NaAgB2Se4 (I422): pressure required for a given minimum direct gap

Task: find the pressure that brings the minimum direct gap of NaAgB2Se4 (I422) to 1.247 eV (tolerance 0.010 eV). Method: PBE+D3(BJ), program: SIESTA. The geometries come from an earlier relaxation with PBEsol. The set of settings for which results can be obtained is limited to 0, 2, 4 and 8 GPa.

A first calculation at 0 GPa returns 1.311 eV. The first run lies at a limit of the range, and its result is too high. Only one direction is left. The run at 4 GPa gives 1.179 eV. Fitting a straight line to the last two runs gives roughly 1.9 GPa. The closest setting is 2 GPa, where the value is 1.240 eV. This meets the target: at 2 GPa, the value is 1.240 eV. The search took three runs.

The runs described above are listed below in the order in which they were made.

```
pressure (GPa)  minimum direct gap (eV)
0                                 1.311
4                                 1.179
2                                 1.240
```